## The electron affinity of Si (diamond) as a function of thickness of a hydrogen-capped film with (001) faces

The goal is an electron affinity of 3.867 eV for Si (diamond), with a tolerance of 0.020 eV. We vary the thickness of a hydrogen-capped film with (001) faces and calculate each case with LDA in SIESTA. Not every setting can be computed. The runs are limited to 5.4, 6.8, 8.2 and 9.5 Å.

Our first run is at 6.8 Å. It yields 3.795 eV.

Too low. Since one run gives no direction, the next run is at 8.2 Å, and it yields 3.865 eV. That is close enough to 3.867 eV, and we can stop here.